Which of the crystals that contain beryllium has the wanted formation energy

Task: among 9 crystals that contain beryllium, find one with a formation energy of -1.5989 eV/atom, within 0.0700 eV/atom. Each candidate is calculated in turn with AM05 in SIESTA. Earlier calculations provide the mean nearest-neighbour distance. The table shows it for each candidate.

```
candidate           mean nearest-neighbour distance (Å)
BeNiO2 (P3m1)                                     1.713
NaBeAs (P6_3/mmc)                                 2.501
Be2TeS (P-4m2)                                    2.214
BeCdO2 (P3m1)                                     1.785
ZnBe3SO3 (Pm)                                     1.736
ZnBeO2 (P3m1)                                     1.727
Be2SeSO2 (R3m)                                    1.905
BeCd3Te2Se2 (P3m1)                                2.605
MgBeO2 (P3m1)                                     1.730
```

Earlier results for crystals that contain beryllium help here. In these, the formation energy is mostly higher when the mean nearest-neighbour distance is larger.

We begin with Be2TeS and get -0.5152 eV/atom.

This is too high, so we need a smaller mean nearest-neighbour distance. ZnBe3SO3 has 1.736 Å. Its result is -1.8460 eV/atom.

A straight line through the last two results puts the target at a mean nearest-neighbour distance of about 1.825 Å. Of those left, BeCdO2 comes nearest, with 1.785 Å. It gives -1.5982 eV/atom.

This is the crystal we were looking for.